The task is to find, among 10 point defects in crystals that contain carbon, a crystal with a substitution energy of 7.341 eV, within 0.100 eV. Candidates are calculated one after another with PBEsol in the unnamed plane-wave code.

Values of the change in volume per atom from earlier calculations are available for all candidates and are listed below.

| candidate | crystal structure | defect | change in volume (%) |
|---|---|---|---|
| ZrHf2CN2 | I4/mmm | Ti-doped, cell of 30 atoms | -1.39 |
| HfSiC2 | Cm | B-doped, cell of 32 atoms | -1.20 |
| Ta2GaC | P6_3/mmc | V-doped, cell of 32 atoms | -0.90 |
| CrMoCN | P-6m2 | Si-doped, cell of 32 atoms | 3.21 |
| TaNbC2 | Cm | Zr-doped, cell of 24 atoms | 1.09 |
| Si4GeSn2C5 | Cm | Sb-doped, cell of 36 atoms | 2.78 |
| V2AlC | P6_3/mmc | B-doped, cell of 32 atoms | 0.57 |
| TiTaCN | R3m | Bi-doped, cell of 28 atoms | 3.66 |
| TiC | rock salt | Si-doped, cell of 54 atoms | 2.00 |
| Pt2Si3Sn2C3 | P3m1 | B-doped, cell of 40 atoms | 0.31 |

For point defects in crystals that contain carbon, earlier results indicate that a larger change in volume per atom mostly goes with a higher substitution energy, and the choice of candidates is guided by this.

Starting with B-doped V2AlC, the substitution energy is found to be 0.810 eV. Too low. We move to a larger change in volume per atom and take Bi-doped TiTaCN, whose change in volume per atom is 3.66 %. The result is 7.337 eV. Since this is within the tolerance, this crystal is the one that was looked for.